Finding a target elastic constant C11 within crystals that contain gallium

Which of 13 crystals that contain gallium has an elastic constant C11 of 282.4 GPa, within 9.0 GPa? The elastic constant C11 is calculated for one candidate at a time with PET-OMAD-S in UPET 0.3.1.

For each candidate, the formation energy from earlier calculations is given in the table below.

\begin{tabular}{lr}
\hline
candidate & formation energy (eV/atom) \\
\hline
GaBN2 (P3m1) & -0.5802 \\
Ga2Au (antifluorite) & -0.2407 \\
GaInSb2N4 (P3m1) & 0.3025 \\
GaAs (wurtzite) & -0.3075 \\
Ga5Sb4As (R3m) & -0.1446 \\
Ga3SbP2 (I-4m2) & -0.2612 \\
GaInSe3 (P6\_3/mmc) & -0.3637 \\
La2ScGa9 (P-3m1) & -0.4841 \\
Al3Ga2BN6 (P3m1) & -0.9945 \\
Al4Ga2As5N (P3m1) & -0.3022 \\
GaIn3Bi2As2 (R3m) & -0.0448 \\
AlGa2InP4 (P-42m) & -0.3770 \\
Ga2InBi2Sb (P3m1) & 0.0129 \\
\hline
\end{tabular}

Earlier results for crystals that contain gallium show a tendency for the elastic constant C11 to be lower when the formation energy is higher. This is used to guide the selection.

The first candidate is GaInSb2N4, with an elastic constant C11 of 93.6 GPa. Since the result is too low, the next candidate should have a lower formation energy. We choose GaInSe3, with −0.3637 eV/atom, and obtain 81.6 GPa. Contrary to the rule of thumb, GaInSe3 takes the result further from the target. The formation energy evidently does not decide alone, and we continue. With the result below the target, we continue with Al3Ga2BN6, whose formation energy is lower at −0.9945 eV/atom. It gives 286.6 GPa. No further crystals need to be examined, since this one meets the target within the tolerance.